The task is to find, among 9 crystals that contain rubidium, one with a density of 4.5 g/cm³, give or take 0.2 g/cm³. Each candidate is calculated in turn with PBE in GPAW.

We already know the mean atomic mass of all candidates. Here it is:

| candidate | mean atomic mass (u) |
|---|---|
| RbRu2Ge2 (Fddd) | 87 |
| Rb3Au3Sb2 (R-3m) | 136 |
| Rb2Ge2I3Cl3 (Pmmm) | 80 |
| Rb3NbSe4 (I-42m) | 83 |
| RbBH4 (F-43m) | 17 |
| RbK3Cd4Cl12 (Im-3m) | 54 |
| RbAgO (I4/mmm) | 70 |
| Rb2PdCl4 (P4/mmm) | 60 |
| RbCl (P6_3/mmc) | 60 |

Past calculations on crystals that contain rubidium point to a trend. A higher mean atomic mass mostly comes with a higher density. This guides the choice of candidates.

Starting with Rb2PdCl4, we get 2.9 g/cm³.

The result falls short. We turn to a crystal with a higher mean atomic mass: RbRu2Ge2, at 87 u. Its result is 6.5 g/cm³.

A straight line through the last two results puts the target at a mean atomic mass of about 72 u. Of the candidates left, RbAgO comes nearest, at 70 u. It gives 4.5 g/cm³.

That result is close enough to the target of 4.5 g/cm³. The search ends with this crystal.